Calculations with SevenNet at the SevenNet-0 level are used to find the pressure at which TiN (rock salt) has a volume per atom of 9.52 Å³ ± 0.01 Å³. Runs exist for 0, 1.5, 3 and 4.5 GPa only. Other settings are not covered.

The search starts at 0 GPa, which gives 9.62 Å³. Value so far: too high. Physically, pressure lowers the volume per atom. The search therefore moves to 3 GPa, with the result 9.52 Å³. This is within the tolerance, and the search ends.